Target: a mean nearest-neighbour distance of 2.5813 Å within 0.0010 Å for GaRu (CsCl type). Variable: pressure. Calculations: PBEsol, the unnamed code. Runs can be made only at 0, 1.5, 3, 4.5 and 6 GPa.

The first run is at 0 GPa and gives 2.5890 Å. It is known that pressure usually brings the atoms closer together. With the value too high, the search moves to 3 GPa, which gives 2.5779 Å. The last two runs, joined by a straight line, put the target near 2.1 GPa. Run at 1.5 GPa, the closest available: 2.5833 Å. No setting meets the target. The neighbouring settings 1.5 GPa and 3 GPa give results on either side of 2.5813 Å, but neither lies within the tolerance. The closer is 1.5 GPa, with 2.5833 Å. Linear interpolation between the two results reaches the target at about 2.1 GPa.